This search covers 15 crystals that contain germanium. The target is a bulk modulus of 122.27 GPa, with a tolerance of 5.00 GPa, and I calculate the candidates singly with SevenNet-l3i5 in SevenNet 0.13.0.

Before choosing, I collected the formation energy of each candidate from earlier calculations, as shown in the following table.

```
candidate,formation energy (eV/atom)
HfGe3Sn4 (P3m1),0.1882
TiGe2SnO6 (P4/mmm),-1.4374
ZrSi2Ge2C (Imm2),-0.0159
SiGeSn2 (R3m),0.1248
Na2ZnGeO4 (C2/m),-1.6152
CoPdSi2Ge2 (R-3m),-0.2821
SiGe3Sn2 (Cm),0.0487
WSiGe (I4mm),-0.1470
MoSiGe (F222),-0.2675
GeSb2S4 (R-3m),-0.0989
Co4SiGe3 (R3),-0.3273
Sr2GePbO6 (Fm-3m),-1.9029
ZrHf3Ni7Ge6 (R-3m),-0.6618
TiCo6SiGe5 (P6mm),-0.3616
TaNb3In2Ge4Sb2 (I4mm),-0.1622
```

For crystals that contain germanium, the bulk modulus is mostly lower where the formation energy is higher, according to earlier results. This guided my choice. The first candidate is SiGe3Sn2, with a bulk modulus of 57.82 GPa. The value is too low. So the next pick is ZrHf3Ni7Ge6, whose formation energy is lower, at -0.6618 eV/atom. It gives 165.85 GPa. A straight line through the last two results puts the target at a formation energy of about -0.3752 eV/atom. Of the remaining candidates, TiCo6SiGe5 comes nearest (-0.3616 eV/atom), and it gives 176.11 GPa. The rule of thumb failed for TiCo6SiGe5, whose result moved away from the target. The formation energy alone does not settle it, so the search continues. Since the result is too high, I moved to ZrSi2Ge2C, whose formation energy is higher at -0.0159 eV/atom. The result is 75.31 GPa. From a linear estimate over the last two runs, the formation energy should be about -0.1770 eV/atom. The closest remaining candidate is TaNb3In2Ge4Sb2 at -0.1622 eV/atom, which gives 124.68 GPa. This crystal is the one that matches the target of 122.27 GPa, so the search is complete.